At which share of S replaced by Te does the formation energy of CuInS2 (I-42d) come to −0.27 eV/atom, within 0.02 eV/atom? We answered this with PBEsol calculations in Quantum ESPRESSO 7.5. Only 0, 25, 50, 75 and 100 % are available as settings for the runs.

The run at 100 % gives −0.21 eV/atom. The first run, at one end of the range of settings, gave a value above the target. All remaining settings lay on one side of it. We therefore ran 50 % next, which gave −0.34 eV/atom. A straight line through the last two runs reaches the target at about 77 %. The nearest available setting is 75 %, which gives −0.27 eV/atom. This lies within the tolerance, which ends the search after three runs.